We seek the biaxial strain in the (100) plane at which the density of Ga3AlAs4 (Pmm2) equals 5.03 g/cm³ to within 0.01 g/cm³. The calculations use PBEsol as implemented in VASP 6.6.1. Runs are limited to -2, -1, 0, +1 and +2 %, and no intermediate settings are available.

A first calculation is made at 0 % and gives 4.89 g/cm³. So far the value is too low. It is known that stretching a crystal usually lowers its density. The search therefore moves to −1 %, which gives 4.96 g/cm³.

Drawing a straight line through the two most recent points gives about −2.0 % for the target. The closest setting we can use is −2 %, and it yields 5.03 g/cm³. The target value is thus reached within the tolerance, and the search ends at this point.